# The strain along [010] under uniaxial stress at which BaSnS2 (P2_1/c) reaches a target mean nearest-neighbour distance

We look for the strain along [010] under uniaxial stress at which the mean nearest-neighbour distance of BaSnS2 (P2_1/c) reaches 2.7488 Å within 0.0001 Å, and answer this with MACE-MPA-0 calculations in MACE 0.3.16. Only the settings -1, 0, +1 and +2 % are open to calculation.

At 0 %, the first run yields 2.7475 Å. So far the result is too low, and stretching a crystal usually moves its atoms apart. The search therefore continues with +2 % and obtains 2.7491 Å. With the target between the values at 0 % and +2 %, we choose +1 % in between and get 2.7488 Å. The result meets the target within the tolerance, and the search stops after three runs.